A formation energy of −0.301 eV/atom, to within 0.020 eV/atom, is wanted from among 9 crystals that contain tungsten. The formation energy is worked out in VASP with optPBE-vdW, one crystal at a time. The table lists the mean nearest-neighbour distance for each candidate, taken from earlier calculations.

```
candidate        mean nearest-neighbour distance (Å)
ZrTiW2N2 (Amm2)                               2.0688
ZrVW2N2 (Amm2)                                2.0397
W3Te4S2 (P1)                                  2.5756
WB (I4_1/amd)                                 2.1188
ZrW2MoN2 (Amm2)                               2.0779
AlWS4 (Cmmm)                                  2.3726
W4Te5S3 (Cm)                                  2.5644
ZrNbW2N2 (Amm2)                               2.0927
TiCuW (P4/nmm)                                2.6600
```

For crystals that contain tungsten, earlier results link a larger mean nearest-neighbour distance with a higher formation energy in most cases. That trend steers the choice of candidate. Starting with TiCuW, the result is −0.131 eV/atom. That is too high, so next comes a crystal with a smaller mean nearest-neighbour distance: AlWS4, at 2.3726 Å. It gives −0.721 eV/atom. Joining the last two points with a straight line gives a mean nearest-neighbour distance near 2.5772 Å. W3Te4S2, with 2.5756 Å, is nearest among the rest and gives −0.319 eV/atom. Target met: W3Te4S2 gives −0.319 eV/atom. The search took three runs.